Take GaAuTeS (R3m). Which pressure gives it a density of 6.91 g/cm³, to within 0.01 g/cm³? We'll find out by running PBE+D3(BJ) in CP2K. We can't pick any setting we like. We can run at 0, 0.5, 1 and 1.5 GPa, and only there.

Let's begin at 1.5 GPa. We get 7.09 g/cm³.

Right now we are too high. Here is the physics: pressure raises the density. That points to 1 GPa. The result is 7.03 g/cm³.

Draw a straight line through the last two runs. It hits the target at about 0.00 GPa. The nearest setting we can use is 0 GPa. There we get 6.91 g/cm³.

That is within the tolerance. We stop here.